# Finding the biaxial strain in the (110) plane that gives Ir (fcc) the wanted density

For Ir (fcc), I look for the biaxial strain in the (110) plane that brings the density to 23.475 g/cm³, with a tolerance of 0.090 g/cm³. Each run is an MEAM calculation in LAMMPS. The settings at which I am able to carry out runs are -3, -1.5, 0, +1.5 and +3 %.

I start with a run at +1.5 % and obtain 22.066 g/cm³. My result is too low at this point. Since stretching a crystal usually lowers its density, the next setting should be −1.5 %. It gives 23.013 g/cm³. The linear estimate from the last two runs puts the target at about −3.0 %. The nearest setting I can use is −3 %, and there I get 23.429 g/cm³. This result lies within the tolerance of the target value, so no further run is needed.

I collect every run described above in the following table, in the order in which they were made.

```
strain (%)  density (g/cm³)
1.5                  22.066
−1.5                 23.013
−3                   23.429
```